**Search over biaxial strain in the (0001) plane for a prescribed mean nearest-neighbour distance of Li4MnCo3O8 (R-3m)**

Using the unnamed code with PBE, we determined which biaxial strain in the (0001) plane brings the mean nearest-neighbour distance of Li4MnCo3O8 (R-3m) to 1.9773 Å, allowing a deviation of 0.0010 Å. Runs are available at -3, -2, -1 and 0 % and at no other settings.

Starting at 0 %, we obtain 1.9861 Å. The value obtained so far is too high. Since stretching a crystal usually moves its atoms apart, the next run was made at -2 %, which gives 1.9700 Å.

The last two values, joined by a straight line, point to about -1.1 %. Since -1 % is the closest available setting, it was used next and gives 1.9778 Å. This meets the target within the tolerance, and the search is therefore complete.